# Finding a crystal with a chosen band gap among crystals that contain lanthanum

Candidates are calculated one after another until one has a band gap of 2.188 eV, within 0.100 eV. The pool holds 10 crystals that contain lanthanum. The method is revTPSS in VASP. Earlier calculations give the formation energy of each candidate. The table lists these values.

```json
[
  {"candidate": "LaIr5", "structure": "P6/mmm", "formation energy (eV/atom)": -0.1927},
  {"candidate": "Sr2LaNbO6", "structure": "I4/m", "formation energy (eV/atom)": -2.9326},
  {"candidate": "LaCu5", "structure": "P6/mmm", "formation energy (eV/atom)": -0.1028},
  {"candidate": "LaAl2BiO6", "structure": "P-3m1", "formation energy (eV/atom)": -2.5116},
  {"candidate": "La2Sb", "structure": "I4/mmm", "formation energy (eV/atom)": -0.9689},
  {"candidate": "La2CdS4", "structure": "spinel", "formation energy (eV/atom)": -1.6545},
  {"candidate": "LaLuAl2O6", "structure": "P-3m1", "formation energy (eV/atom)": -3.1704},
  {"candidate": "LaZn3Si2", "structure": "P6/mmm", "formation energy (eV/atom)": -0.2342},
  {"candidate": "LaRu3Si2", "structure": "P6/mmm", "formation energy (eV/atom)": -0.6500},
  {"candidate": "LaYAl2O6", "structure": "P-3m1", "formation energy (eV/atom)": -3.1753}
]
```

Earlier results for crystals that contain lanthanum show a trend. Those with a higher formation energy mostly have a smaller band gap. This guides the choice of candidate.

The first candidate is LaIr5. Its band gap comes out as 0.000 eV.

This is below the target. The next candidate should have a lower formation energy. The choice is La2CdS4 (-1.6545 eV/atom), which gives 1.202 eV.

The last two results, joined by a straight line, suggest a formation energy of about -2.8536 eV/atom. Among those left, Sr2LaNbO6 (-2.9326 eV/atom) is closest, and it gives 3.034 eV.

If the last two results are joined by a straight line, the target corresponds to a formation energy of roughly -2.3424 eV/atom. Among those not yet calculated, LaAl2BiO6 (-2.5116 eV/atom) is nearest, and the result is 2.176 eV.

With this result the search is complete after four runs. This crystal is the answer.